Among 10 crystals that contain nitrogen, I looked for one with a band gap of 4.5 eV (within 0.2 eV), calculating the candidates one after another with PBE+D4 in the unnamed plane-wave code.

For all candidates the mean atomic mass is known in advance, as shown in the following table.

\begin{tabular}{lrr}
\hline
candidate & structure & mean atomic mass (u) \\
\hline
AlN & zinc blende & 20 \\
VN & rock salt & 32 \\
Ge3N4 & P6\_3/m & 39 \\
BN & wurtzite & 12 \\
Ca2ZnN2 & I4/mmm & 35 \\
BN & zinc blende & 12 \\
Lu2BiN2 & I4/mmm & 117 \\
Ge3N4 & Fd-3m & 39 \\
BN & P6\_3/mmc & 12 \\
BN & rock salt & 12 \\
\hline
\end{tabular}

The choice of candidates is guided by earlier results for crystals that contain nitrogen, in which a higher mean atomic mass has mostly gone together with a smaller band gap.

1. For the first candidate, Lu2BiN2, the calculated band gap is 0.0 eV.
2. As the result lies below the target, the search continues with Ge3N4 (P6_3/m), where the mean atomic mass is lower at 39 u, and obtains 2.0 eV.
3. Being too low, this calls for a candidate with a mean atomic mass that is lower. BN (zinc blende), at 12 u, gives 4.5 eV.

That matches the target of 4.5 eV, and the search ends after three runs.